# Search among crystals that contain oxygen for a target volume per atom

A volume per atom of 11.281 Å³, within 0.200 Å³, is the target of this search among 11 crystals that contain oxygen. For each candidate, the volume per atom is obtained from a separate MACE-MPA-0+D3(BJ) calculation in MACE 0.3.16.

The following table gives the known mean atomic mass of every candidate.

```
candidate  structure  mean atomic mass (u)
NbCu3O4        P-43m                 43.44
BaCaTi2O6      I-42m                 36.91
Mg4Zn3O7        Imm2                 28.95
La2SnPbO6        R-3                 69.97
NbBiO4          Pnna                 60.98
BaSc2HfO6        R32                 50.17
Mg2ZrSnO6       I4/m                 35.45
HfSn3O8         Immm                 55.22
Li2SnO3       Cmc2_1                 30.10
CaTiO3          Pnma                 27.19
ZrHfO4          Cmmm                 55.62
```

Candidates are selected using a trend found in earlier results for crystals that contain oxygen: those with a higher mean atomic mass mostly have a larger volume per atom. The search starts with La2SnPbO6, which gives 16.215 Å³. The last result exceeds the target. A candidate with a lower mean atomic mass is therefore calculated: BaCaTi2O6 (36.91 u), which yields 12.148 Å³. A linear estimate from the last two results places the target near a mean atomic mass of 29.86 u. The closest remaining candidate is Li2SnO3, at 30.10 u, which yields 11.917 Å³. A lower mean atomic mass is sought in the next candidate because the last result lies above the target. This leads to CaTiO3, with 27.19 u, which gives 11.215 Å³. This is within the tolerance around the target of 11.281 Å³, so this crystal is the one sought. The search is ended after four runs.